## Matching a wanted ionisation energy within films with (110) faces that contain oxygen

The goal is a crystal with an ionisation energy of 5.3 eV. A deviation of up to 0.1 eV is accepted. There are 13 films with (110) faces that contain oxygen to choose from. We calculate them one by one with PBE in VASP. Earlier calculations provide the mean nearest-neighbour distance for each candidate, as listed in the table.

| candidate | crystal structure | film | mean nearest-neighbour distance (Å) |
|---|---|---|---|
| Li2O(110) | antifluorite | 13.1 Å | 1.971 |
| Ba2YNbO6(110) | Fm-3m | 6.0 Å | 2.120 |
| GeSnO4(110) | I4_1md | 7.0 Å | 1.908 |
| SiGeO4(110) | I4_1md | 4.4 Å | 1.753 |
| FeSbO4(110) | – | 7 Å, O at the surface | 1.915 |
| Zn3SO2(110) | Cmc2_1 | 5.2 Å | 1.993 |
| TaAlO4(110) | I4_1md | 9.2 Å | 1.881 |
| NbCrO4(110) | I4_1md | 7.0 Å | 1.905 |
| CaO(110) | rock salt | 8.6 Å | 2.317 |
| ZrTiO4(110) | Pmc2_1 | 3.6 Å | 1.886 |
| MgO(110) | zinc blende | 9.8 Å | 1.946 |
| Mg2ZnCdO4(110) | P4mm | 4.4 Å | 2.099 |
| TiSnO4(110) | I4_1md | 4.7 Å | 1.894 |

In earlier results for films with (110) faces that contain oxygen, the mean nearest-neighbour distance and the ionisation energy mostly move in opposite directions. A larger mean nearest-neighbour distance thus points to a lower ionisation energy. This guides the choice. The first candidate is SiGeO4(110). Its ionisation energy comes out at 8.7 eV. Too high. The next candidate should have a larger mean nearest-neighbour distance. Ba2YNbO6(110), at 2.120 Å, gives 5.0 eV. By a straight line through the last two results, the target needs a mean nearest-neighbour distance of about 2.090 Å. We pick Mg2ZnCdO4(110), whose mean nearest-neighbour distance of 2.099 Å is closest. It gives 5.1 eV. This is too low. So a crystal with a smaller mean nearest-neighbour distance is next: Zn3SO2(110), with a mean nearest-neighbour distance of 1.993 Å. It gives 6.3 eV. The search aimed at 5.3 eV. From the results and the guiding rule, the mean nearest-neighbour distance of the wanted crystal should fall between 1.993 Å and 2.099 Å. No untried candidate lies there. The value for Mg2ZnCdO4(110), 5.1 eV, came closest. The search therefore ended without a result.